We ask at which biaxial strain in the (0001) plane the density of ZrHfNbN3 (P3m1) reaches 9.55 g/cm³, within 0.01 g/cm³, and answer with r2SCAN calculations in VASP 6.6.1. Runs are available at 0, +0.8, +1.6 and +2.4 % and at no other setting.

We start at 0 % and obtain 9.80 g/cm³.
With the value too high, the study turns to the side that the physics favours, because stretching a crystal usually lowers its density. It runs +1.6 % and obtains 9.63 g/cm³.
The last two runs define a straight line that hits the target at about +2.35 %. We calculate at the nearest available setting, +2.4 %, which gives 9.55 g/cm³.
The result lies within the tolerance, which ends the search after three runs.